The aim here is to find the biaxial strain in the (001) plane at which the mean nearest-neighbour distance of Zr2FeBiTe2 (P-4m2) reaches 2.93 Å, within 0.01 Å. This is done with calculations using PBEsol in VASP 6.6.1. It should be kept in mind that runs are possible only at -3, -1.5, 0, +1.5 and +3 %.

Starting at -1.5 %, the calculated value is 2.87 Å. Because stretching a crystal usually moves its atoms apart, and the value at this point is too low, it makes sense to move to +1.5 %. This run gave 2.93 Å. The target of 2.93 Å is reached at +1.5 %, where the value is 2.93 Å. This needed two runs.